**Search for the strain along [001] under uniaxial stress that gives SiO2 (P4_12_12) a target minimum optical phonon frequency**

The question is at which strain along [001] under uniaxial stress the minimum optical phonon frequency of SiO2 (P4_12_12) reaches 15 cm⁻¹, within 1 cm⁻¹. Calculations with SevenNet-l3i5 in SevenNet answer it. Only the settings -2, -1, 0 and +1 % are available for runs.

The search starts at -1 %. The result is 36 cm⁻¹. This value is too high. One run does not show which way to go. A second run is therefore made at -2 %. It gives 42 cm⁻¹. The result moved away from the target. So the search turns to 0 %, on the other side. It gives 28 cm⁻¹. The last two results define a straight line. It meets the target near +1.9 %. The next run is at +1 %, the nearest available setting, and gives 15 cm⁻¹. The tolerance is met. The search concludes with four runs in total.